The question here is which thickness of a film with (10-10) faces gives BaTl2 (P6_3/mmc) a density of states near the Fermi level of 1.33 states/eV per atom, to within 0.03 states/eV per atom. Calculations with PBEsol, run in GPAW, are used to answer it. Within this protocol, a run can be made at each of 4.5, 9.1, 13.6 and 18.2 Å, and at no setting outside this list.

We begin at 13.6 Å, which yields 0.85 states/eV per atom. A second run at 4.5 Å is needed, as the value is too low and one point alone cannot show which way to go. It yields 1.32 states/eV per atom. That is within the tolerance, and no further run is needed.